We determine the biaxial strain in the (0001) plane at which BiSbTeSe2 (R3m) has a minimum direct gap of 0.37 eV. The tolerance is 0.01 eV. Calculations use revPBE+D3 as implemented in GPAW. Calculations are available only at -1.5, -0.75, 0, +0.75 and +1.5 %.

The first run, at -0.75 %, gives 0.43 eV.

This is above the target. We probe a second setting, 0 %, to find the trend. The result is 0.39 eV.

The last step approached the target without reaching it. We push on to +0.75 % and obtain 0.36 eV.

The target, 0.37 eV, is thus met within the tolerance. In total the search took three runs.

Interpolating the runs, we estimate that +0.500 % would give exactly 0.37 eV.